# Tuning the in-plane stress of FeB (Pnma) by biaxial strain in the (001) plane

This section finds, by PBEsol calculations in VASP, the biaxial strain in the (001) plane at which the in-plane stress of FeB (Pnma) comes within 0.900 GPa of -8.476 GPa. Calculations are available only at -1.6, -0.8, +0.8 and +1.6 %.

Starting at +0.8 %, the value obtained is 4.221 GPa.

The result is too high. The next setting, -1.6 %, was taken on the side indicated by the fact that more stretching needs more tensile stress. It gave -8.867 GPa.

The deviation from the target -8.476 GPa is within the tolerance, so the search stops here.

The setting for exactly -8.476 GPa, interpolated from the runs, is about -1.528 %.